Adjusting biaxial strain in the (0001) plane to reach a set strain normal to the plane for Ba3Sc2HfO9 (P-3m1)

The strain normal to the plane of Ba3Sc2HfO9 (P-3m1) is to be brought to -0.38 % (tolerance 0.08 %) by varying the biaxial strain in the (0001) plane. Each run uses vdW-DF-cx in SIESTA. Settings that can be run are limited to -1, -0.5, +0.5 and +1 %.

Starting at -1 %, the result is 0.86 %. With the value too high, -0.5 % is taken next, since a crystal that is stretched in a plane usually gets thinner across it. Obtained: 0.43 %. Straight-line estimate: +0.44 %. Next run at the nearest available setting, +0.5 %. Result -0.40 %. That meets the target -0.38 % within tolerance. Search stopped after three runs.